For Ba2NbSnO6 (P4/mmm), we look for the pressure that brings the density to 7.215 g/cm³, within 0.040 g/cm³. Each run uses PBEsol in SIESTA 5.4.2. The settings we can actually compute are 0, 5, 10 and 15 GPa, and that is the full list.

We begin with 15 GPa, which gives 7.399 g/cm³. Right now we are too high. Here the physics helps: pressure raises the density. That points us to 5 GPa, which gives 6.967 g/cm³.

Fitting a straight line to the last two results, we land at roughly 10.7 GPa. The closest setting is 10 GPa, and there we get 7.207 g/cm³. Close enough: the result sits within the tolerance, so the search ends here.

Here are all the runs we just went through, in the order we made them.

| pressure (GPa) | density (g/cm³) |
|---|---|
| 15 | 7.399 |
| 5 | 6.967 |
| 10 | 7.207 |